### Finding the pressure that gives TiMoSe4 (Pmma) a chosen lattice parameter b

The question is at which pressure the lattice parameter b of TiMoSe4 (Pmma) reaches 3.330 Å. A tolerance of 0.002 Å is allowed. Calculations with PBE+D3(BJ) in VASP answer it. Only the following settings can be computed: 0, 1, 2 and 3 GPa.

At 1 GPa, the first run yields 3.316 Å.

The value so far is too low. We know that pressure usually shortens the lattice parameters. The next setting is therefore 0 GPa. It gives 3.329 Å. This is close enough. The search is complete after two runs.